The goal is the biaxial strain in the (001) plane that brings the mean nearest-neighbour distance of ThCr2Si2 (I4/mmm) to 2.5912 Å, with a tolerance of 0.0010 Å. The runs use PBEsol in the unnamed plane-wave code. Our setup supports runs at 0, +1, +2 and +3 % only.

Starting at 0 %, the calculation gives 2.5611 Å. Because stretching a crystal usually moves its atoms apart, a result that is too low points to +1 % as the next setting. That run gives 2.5710 Å.

From a linear estimate on the last two points, the target lies at about +3.0 %. The run at the nearest setting, +3 %, gives 2.5911 Å. This value falls within the tolerance, and the search concludes.